**Finding a target minimum direct gap among crystals that contain sulfur**

Calculations with r2SCAN in VASP are used to identify which of 11 crystals that contain sulfur reaches a minimum direct gap of 2.129 eV, within 0.070 eV, by taking the candidates one at a time. The structures used here were not relaxed with the same method but had been relaxed beforehand with PBEsol.

Each candidate's mean atomic mass, known beforehand, appears in the table that follows.

| candidate | structure | mean atomic mass (u) |
|---|---|---|
| Hg3PbS4 | R3m | 117 |
| Be3Cd3SeS5 | P3m1 | 50 |
| Zr2SN2 | Immm | 49 |
| InAgS2 | R-3m | 72 |
| RuS2 | Pa-3 | 55 |
| Al2CdS4 | spinel | 42 |
| Ba2TaBiS6 | Fm-3m | 86 |
| Sn3TeSe4S | Cm | 92 |
| Cd3Te2S | P3m1 | 104 |
| Ti2GaCuS6 | R3 | 42 |
| Pb4TeSe2S | Pmm2 | 143 |

In earlier results for crystals that contain sulfur, a higher mean atomic mass has mostly been accompanied by a smaller minimum direct gap. We use this trend to decide which of the candidates to examine.

Taking Ba2TaBiS6 first, we obtain 1.413 eV. Being below the target, the result points toward a lower mean atomic mass, so we calculate RuS2 (55 u) and find 0.984 eV. With RuS2, the value moved away from the target rather than toward it. This shows that the mean atomic mass is not the only factor, and the search goes on. Because the last value is too low, the next candidate should have a lower mean atomic mass. Al2CdS4, at 42 u, is chosen and yields 3.022 eV. Drawing a straight line through the two latest results, we expect the target near a mean atomic mass of 48 u. The closest remaining candidate is Zr2SN2 (49 u), which yields 2.082 eV. Because this result meets the target of 2.129 eV within the tolerance, this crystal is the one the search was after.